Finding the biaxial strain in the (100) plane that gives NiCu4 (C2/m) a target volume per atom

For NiCu4 (C2/m), the volume per atom should come to 10.67 Å³, within 0.01 Å³. Calculations with LDA in VASP determine the biaxial strain in the (100) plane needed. Calculations are available only at the following settings: -1, -0.5, 0, +0.5 and +1 %.

The first run, at 0 %, gives 10.73 Å³. So far the result is too high. It is known that stretching a crystal usually gives it more volume. The search therefore continues with −1 % and obtains 10.62 Å³. Drawing a straight line through the last two results puts the target near −0.55 %. At the nearest setting, −0.5 %, the result is 10.67 Å³. That falls within the tolerance, which ends the search. It took three runs in total.